Locating a target formation energy within a set of crystals of space group P2

We sought which of 10 crystals of space group P2 has a formation energy of -1.80 eV/atom, within 0.07 eV/atom, calculating the formation energy one candidate at a time with PBE in CP2K. The following table collects the volumes per atom of the candidates, which are known from earlier calculations.

```
candidate,volume per atom (Å³)
ZrSnTeS3,34.0
Ti3WSi5Ge3,14.8
ZrHfGe2O8,12.7
ZrHfTi2Si4Ge4,16.4
InCuW2O8,12.1
TaAl2BiO8,10.9
SiGePbO6,18.1
AlCuW2O8,10.7
GaCuW2O8,11.1
WSiGeO6,18.7
```

For crystals of space group P2, earlier results indicate that the formation energy is mostly higher where the volume per atom is larger. We use this to guide the choice.

For the first candidate, Ti3WSi5Ge3, the calculation gives -0.35 eV/atom. The value lies above the target, and the next candidate, AlCuW2O8, has a smaller volume per atom of 10.7 Å³. It yields -2.11 eV/atom. On a linear estimate, the target should be met at a volume per atom near 11.4 Å³. GaCuW2O8, with a volume per atom of 11.1 Å³, is the nearest of the remaining crystals and gives -1.86 eV/atom. With this result, the search has found the crystal it was looking for, after three runs.